Tuning the maximum atomic spin moment of Fe2Co2Ni (C2/m) by varying the pressure

At which pressure does the maximum atomic spin moment of Fe2Co2Ni (C2/m) come to 2.513 μB, within 0.004 μB? This is found out here by a series of calculations with PBE, carried out in GPAW. Calculations can be run only at the following settings: 0, 2.5, 5 and 10 GPa.

A value of 2.601 μB is found in the first run, which is made at 0 GPa.

The first run was made at an end of the range, and the value obtained was too high. Only the settings on one side therefore remain, so 5 GPa is tried next. It gives 2.560 μB.

A linear estimate from the last two runs puts the target at about 10.7 GPa. Since the nearest setting that can be used is 10 GPa, the next run is made there. It gives 2.511 μB.

The required accuracy has been reached, and the search is finished with three runs.